# MoSiC2 (P6_3mc): finding the strain along [0001] under uniaxial stress that gives a chosen volume per atom

We want to find the strain along [0001] under uniaxial stress at which MoSiC2 (P6_3mc) has a volume per atom of 11.609 Å³, allowing a tolerance of 0.005 Å³. The calculations use PET-OMat-S in UPET 0.3.1. The available settings for this search are -1, 0, +1 and +2 %, so the answer has to be taken from these alone.

A first calculation at 0 % gives a value of 11.645 Å³. Because stretching a crystal usually gives it more volume, a result that is too high tells us which side of the range to try next. We therefore choose -1 % and obtain 11.607 Å³. This lies within the tolerance, which completes the search.